Which of 11 crystals of space group Pnnm has a formation energy of -0.42 eV/atom, within 0.08 eV/atom? The formation energy is calculated with PBE+U in VASP 6.6.1, one candidate at a time.

We already know the mean atomic mass of all candidates. Here it is:

| candidate | mean atomic mass (u) |
|---|---|
| GdRe3MoSi2 | 124.0 |
| GdW4Si2 | 135.5 |
| MnNi2B2O6 | 26.4 |
| EuFe2Co2Ge2 | 75.3 |
| SrGd2Tl2P4 | 103.9 |
| Sr2EuAu8Sn3 | 161.4 |
| GdMn4Si2 | 61.9 |
| K3VB2O6 | 23.8 |
| Mn2CoB2O6 | 26.0 |
| Rb2Fe6O7 | 41.2 |
| MnHg4B2O6 | 75.0 |

Past calculations on crystals of space group Pnnm point to a trend. A higher mean atomic mass mostly comes with a higher formation energy. This guides the choice of candidates.

First up is K3VB2O6, with a result of -2.46 eV/atom. The result is too low. The next pick is GdRe3MoSi2, with a higher mean atomic mass of 124.0 u. It returns -0.38 eV/atom. It lies within the tolerance, so this is the crystal that was sought. The search took two runs.